## Determination of the biaxial strain in the (11-20) plane at which MgZn2CdO4 (R3m) attains a prescribed mean nearest-neighbour distance

It is asked at which biaxial strain in the (11-20) plane the mean nearest-neighbour distance of MgZn2CdO4 (R3m) reaches 2.014 Å, within 0.001 Å. The question is answered by calculations with PBEsol in VASP. The settings open to calculation are restricted to 0, +1, +2 and +3 %.

The first run, at 0 %, gives 1.988 Å. Because the current result is too low and stretching a crystal usually moves its atoms apart, the search proceeds to +1 %. The value found there is 1.995 Å. A linear estimate from the last two runs places the target at about +3.7 %. The run is therefore made at +3 %, the nearest available setting, and yields 2.014 Å. This is within the tolerance, and the search ends.